For TiSiC2 (P3m1) we set out to find the biaxial strain in the (0001) plane at which its mean nearest-neighbour distance reaches 1.951 Å, within 0.001 Å, by calculation with r2SCAN in GPAW. The calculations could only be carried out at -1, 0, +1 and +2 %, so the answer has to be read from these settings.

A first run at 0 % yielded 1.940 Å. Since stretching a crystal usually moves its atoms apart, and the value found so far was too low, the search shifted to +2 %, where the result was 1.951 Å. Since this is within the tolerance, the search was complete.